### Thickness of a film with (11-20) faces required for a given minimum direct gap of AlGaPN (P3m1)

Target: minimum direct gap of AlGaPN (P3m1) equal to 2.1 eV ± 0.1 eV, varying the thickness of a film with (11-20) faces. Method: HSE03, run in VASP. The atomic positions and cell shapes come from an earlier relaxation with r2SCAN. Runs can be performed at 3.5, 5.2, 7 and 8.7 Å, and at no other setting.

The first run, at 3.5 Å, gives 3.3 eV. An extreme setting was used first and gave a value above the target. The search is thus confined to the settings on the opposite side, of which 5.2 Å is taken next. It yields 2.1 eV. The tolerance is met, and no further runs are needed. The search took two runs.